To find the biaxial strain in the (0001) plane at which the density of ZrTiN2 (P-6m2) is 6.56 g/cm³, within 0.01 g/cm³, I ran a series of calculations with r2SCAN in VASP. The settings open to us are -1.5, -0.75, 0, +0.75 and +1.5 %, and no other values can be run.

My starting point was 0 %, and the result there was 6.41 g/cm³.
Since the value was too low and stretching a crystal usually lowers its density, the sensible next step was -1.5 %. It gave 6.56 g/cm³.
This run, at -1.5 %, gave 6.56 g/cm³, which is close enough to 6.56 g/cm³, and so two runs were enough.